## A crystal with a prescribed bulk modulus from among crystals that contain silver

Among 16 crystals that contain silver, I looked for one with a bulk modulus of 121 GPa within 7 GPa, calculating the bulk modulus with PET-OMat-S in UPET for one candidate at a time. Earlier calculations provide the volume per atom for each of the candidates. These values are collected in the table below.

```
candidate           volume per atom (Å³)
TiCoCuAg (P4mm)                    14.19
TaAgW2 (Cmm2)                      16.96
Cu7Ag2Pd3 (P-4m2)                  13.73
Al2NiCu2Ag3 (Amm2)                 14.62
In2CuAgSe4 (Aem2)                  27.27
LiMgAgTe2 (C2/m)                   29.50
NiAgIr2 (P3m1)                     14.46
Ga4Ag2As2SeS3 (C2)                 23.40
LiNd2AgSb4 (P-4m2)                 25.78
TiAgRu2 (I-4m2)                    14.98
AgPtMo2 (Pmm2)                     15.81
Ti2NbCo4Ag (P2/m)                  13.56
Y2AgAuSb4 (P-4m2)                  24.46
Cs2CrAgCl6 (P-3m1)                 31.30
CeAg2As2 (P-3m1)                   22.26
NiAg3 (Cu3Au type)                 15.96
```

Among crystals that contain silver, a larger volume per atom has in earlier calculations mostly gone together with a lower bulk modulus, and I relied on this to choose the next candidate.

The first candidate was Ga4Ag2As2SeS3, for which I obtained a bulk modulus of 57 GPa. With the result too low, I selected NiAg3, which has a smaller volume per atom of 15.96 Å³. It yielded 108 GPa. Drawing a straight line through the two most recent points, I expect the target at a volume per atom of roughly 14.06 Å³. I therefore calculated TiCoCuAg, whose volume per atom of 14.19 Å³ is the closest left, and obtained 125 GPa. This matches the target of 121 GPa within the tolerance, so the search ended here after three runs.